Candidate by candidate, revPBE calculations in SIESTA 5.4.2 test 10 crystals of space group Pm for a band gap within 0.100 eV of 0.998 eV. All calculations start from crystal structures that PBEsol has already relaxed.

The search can draw on the mean atomic mass, known for all candidates and listed below.

| candidate | mean atomic mass (u) |
|---|---|
| Si3Ge3N8 | 30 |
| In3Sn4SbSe10 | 96 |
| ZrHfSnPb3O9 | 77 |
| Ag3Pd3Sn2 | 110 |
| Ga2In2AsN3 | 61 |
| La8Se3S3N4 | 83 |
| AlIn2AsN2 | 60 |
| NiPt3Si4 | 95 |
| Si5GeN8 | 23 |
| La8Te3Se3N4 | 99 |

In earlier results for crystals of space group Pm, candidates whose mean atomic mass is higher mostly have a band gap that is smaller. This guides which one the search tries.

The first candidate is ZrHfSnPb3O9, and its band gap comes out at 2.835 eV.

That is too high, so we pick a crystal with a higher mean atomic mass: Ag3Pd3Sn2, with 110 u. It gives 0.000 eV.

On a straight line, the target sits at a mean atomic mass around 98 u. We pick La8Te3Se3N4, whose mean atomic mass of 99 u comes closest, and obtain 0.743 eV.

The last two results, joined by a straight line, suggest a mean atomic mass of about 95 u. Among those left, NiPt3Si4 (95 u) fits best. Its result is 0.000 eV.

The value for NiPt3Si4 moves the wrong way. Other factors besides the mean atomic mass are at work, so we keep searching. Since the value lies below the target, we choose La8Se3S3N4 for its lower mean atomic mass, 83 u. Its result is 1.052 eV.

With that, the search finds its crystal and ends.